Selection of films with (100) faces by ionisation energy

The aim is to identify, among 14 films with (100) faces, a crystal with an ionisation energy within 0.200 eV of 9.974 eV. The ionisation energy is obtained with r2SCAN+D4 in VASP for a single candidate at a time. Structural relaxation preceded these calculations and was carried out with r2SCAN. For each of the candidates, the band gap is already known from previous calculations and is shown below.

| candidate | crystal structure | film | band gap (eV) |
|---|---|---|---|
| AlGaInN3(100) | P2_1 | 9.8 Å | 1.706 |
| AlGa2P3(100) | C2 | 17.3 Å | 1.442 |
| Al2InSb3(100) | I-4m2 | 4.4 Å | 1.504 |
| Ga3Sb2As(100) | I-4m2 | 4.2 Å | 1.002 |
| ZnCd2SeS2(100) | I-4m2 | 4.1 Å | 2.370 |
| NaHS(100) | P2_1/m | 11.3 Å | 3.661 |
| Cd2TeSe(100) | P4/nmm | 4.2 Å | 0.967 |
| NaMgSb(100) | P4/nmm | 11.5 Å | 1.329 |
| InI(100) | Cmcm | 9.5 Å | 2.040 |
| KAgSb2S4(100) | C2 | 17.1 Å | 1.507 |
| NaBF4(100) | Cmcm | 10.2 Å | 8.959 |
| LaCuSeO(100) | P4/nmm | 4.0 Å | 1.409 |
| Al5As3P2(100) | I-4m2 | 4.0 Å | 2.379 |
| MgSb2O6(100) | P4_2/mnm | 7.0 Å | 2.367 |

Among films with (100) faces, a larger band gap has generally gone together with a higher ionisation energy in earlier results, and the search makes use of this. Starting with Al2InSb3(100), one obtains an ionisation energy of 5.179 eV. Since the value is too low, NaBF4(100) is calculated next, its band gap (8.959 eV) being larger. The result is 9.947 eV. This crystal therefore meets the requirement, and the search ends.